The target was a bulk modulus of 61.14 GPa, within 0.50 GPa, for CuI (zinc blende), to be reached by choosing the pressure. The calculations were done with LDA in VASP. Only 0, 0.5, 1 and 2 GPa were available as settings for the runs.

The first calculation was done at 0 GPa and gave 56.33 GPa.

Because the first run had already used an extreme setting and its value was too low, the search could only move in one direction. The next run used 0.5 GPa, which gave 58.97 GPa.

A linear estimate from the last two runs put the target at about 0.91 GPa, so the next run was at 1 GPa, the closest setting available. It gave 61.04 GPa.

This met the target within the tolerance. In all, three runs were made.